The search described here concerns the biaxial strain in the (001) plane at which the density of states near the Fermi level of V6GaSi (Pm-3) attains 1.39 states/eV per atom, allowing a deviation of 0.03 states/eV per atom. It relies on calculations with PBEsol, run in VASP 6.6.1. Results can be obtained at -4.5, -3, -1.5 and 0 %, and at no other settings.

The search begins at -1.5 %, where the result is 1.48 states/eV per atom. As the value is too high and the direction of change is not yet known, a second run at 0 % is performed, with a result of 1.62 states/eV per atom. A straight line fitted to the last two values meets the target at approximately -2.5 %. The run at -3 %, the setting closest to this estimate, returns 1.31 states/eV per atom. No available setting reproduces the target of 1.39 states/eV per atom within the tolerance. It lies between the results for the neighbouring settings -3 % and -1.5 %, of which -3 % comes closer, giving 1.31 states/eV per atom. A straight line through the two results reaches the target at approximately -2.3 %.